**Steering the mean nearest-neighbour distance of Ni3Si (Cu3Au type) with the pressure**

This search looks for the pressure that gives Ni3Si (Cu3Au type) a mean nearest-neighbour distance of 2.4344 Å, within 0.0020 Å. Each run is a calculation with r2SCAN in VASP. The calculations could be run only at 0, 2.5, 5 and 10 GPa.

We start at 0 GPa. The result is 2.4503 Å. A known effect guides the next step: pressure usually brings the atoms closer together. The value so far is too high. So the search moves to 2.5 GPa. That run gives 2.4419 Å. Following a straight line through the last two points leads to about 4.7 GPa. The nearest setting on offer is 5 GPa, and it yields 2.4339 Å. That counts as a match for 2.4344 Å. The search stops after three runs.